The question here is at which share of Te replaced by Se the longitudinal speed of sound of CdTe (zinc blende) reaches 3.30 km/s, within 0.02 km/s, and calculations with PBEsol in Quantum ESPRESSO are used to answer it. At our disposal are runs at the settings 0, 25, 50, 75 and 100 % and at no others, and it is within this set that the answer has to be found.

The search opens with a run at 50 %, which gives 3.38 km/s.

The value is above the target, and a single run leaves open which way to go. A further run is therefore made at 100 %, with the result 3.60 km/s.

On a linear estimate based on the last two runs the target lies at roughly 32 %. Of the settings available, 25 % comes closest, and there the result is 3.30 km/s.

This lies within the tolerance, and the search ends here.